**A chosen Fermi velocity sought among crystals that contain tin**

Target: a Fermi velocity of 8.13 ×10⁵ m/s within 0.30 ×10⁵ m/s, among 13 crystals that contain tin. Each candidate is calculated in turn with LAK in VASP. Prior structure relaxation: r2SCAN. Already known mean atomic mass per candidate:

| candidate | structure | mean atomic mass (u) |
|---|---|---|
| GeSn | NiAs type | 95.67 |
| NbGeSnC | P3m1 | 74.06 |
| HfGeSnC | P3m1 | 95.46 |
| AuSn | NiAs type | 157.84 |
| PtSn | NiAs type | 156.90 |
| CuAgSnBi | P3m1 | 124.78 |
| TiGeSnC | P3m1 | 62.80 |
| AuSn | P2_1/m | 157.84 |
| Ni2CuSn | F-43m | 74.91 |
| SnGeSiC | Pmm2 | 57.86 |
| Cu2AuSn | Heusler | 110.69 |
| NiCu2Sn | Heusler | 76.12 |
| Ni3Sn | Fm-3m | 73.70 |

In earlier results for crystals that contain tin, mean atomic masses and Fermi velocities mostly rise together: a higher mean atomic mass usually means a higher Fermi velocity. This guides the choice.

1. Starting with NbGeSnC: Fermi velocity 3.98 ×10⁵ m/s.
2. Below the target, so a higher mean atomic mass is tried next. CuAgSnBi, at 124.78 u, gives 9.14 ×10⁵ m/s.
3. Linear estimate: mean atomic mass of about 114.85 u. Closest remaining candidate Cu2AuSn (110.69 u) gives 12.14 ×10⁵ m/s.
4. The result for Cu2AuSn runs against the rule of thumb, showing that more than mean atomic mass matters. The search continues. With the result too high, I turned to Ni2CuSn, which has a lower mean atomic mass (74.91 u), and obtained 6.45 ×10⁵ m/s.
5. A straight line through the last two results gives a mean atomic mass of about 85.47 u. The nearest candidate left, NiCu2Sn with 76.12 u, gives 7.97 ×10⁵ m/s.

Match found after five runs: this crystal meets 8.13 ×10⁵ m/s within tolerance.